We want the strain along [100] under uniaxial stress at which Ba2SnPbO6 (P4/mmm) has a uniaxial stress of 1.6 GPa, within 0.3 GPa. To find it, runs are made with PBEsol in VASP. Runs are possible at -1.5, -0.75, +0.75 and +1.5 % and at no other settings.

At -0.75 %, the starting point, the result is -1.5 GPa. The current value is too low. It is known that more stretching needs more tensile stress, so the appropriate next step is +0.75 %, for which the value is 1.4 GPa. With 1.4 GPa at +0.75 %, the result is close enough to 1.6 GPa, and the search ends after two runs.